At which share of P replaced by As does the lattice parameter c of AlP (wurtzite) reach 6.42 Å, within 0.02 Å? Calculations with PET-OMat-S in UPET 0.3.1 answer this. Runs are possible only at the following settings: 0, 33.3, 66.7, 83.3 and 100 %.

First run at 33.3 %: 6.45 Å.

Too high. With one run the direction is unknown, so a second run is made at 66.7 %: 6.54 Å.

That step went the wrong way. Reversing to 0 % gives 6.37 Å.

Between the neighbouring settings 0 % and 33.3 % the result passes 6.42 Å without either coming within the tolerance. The nearest result is 6.45 Å, for 33.3 %. A straight line between the two gives the target at about 21 %.